Which of 10 crystals of three elements has a band gap of 2.3 eV, to within 0.1 eV? The band gap is calculated with SCAN0 in VASP, one candidate at a time. Earlier calculations have provided the mean nearest-neighbour distance for every candidate. These are collected in the following table.

| candidate | mean nearest-neighbour distance (Å) |
|---|---|
| CaAl2Te4 (P-42m) | 2.69 |
| LiAgSe (half-Heusler) | 2.66 |
| LiAgS (half-Heusler) | 2.57 |
| Al2CdTe4 (P-42m) | 2.66 |
| ZnAl2Te4 (P-42m) | 2.63 |
| Li2SnTe3 (Imm2) | 2.72 |
| Al2HgTe4 (P-42m) | 2.66 |
| GaAlN2 (Cmmm) | 1.88 |
| LiAgTe (half-Heusler) | 2.79 |
| CdGeP2 (I-42d) | 2.38 |

Earlier results for crystals of three elements show that those with a larger mean nearest-neighbour distance mostly have a smaller band gap. We use this to guide the choice.

The first candidate is CdGeP2, whose band gap comes out at 2.6 eV.

Too high, so a larger mean nearest-neighbour distance is wanted. We take LiAgS (2.57 Å), which yields 2.3 eV.

This is the crystal we were looking for, so the search ends here.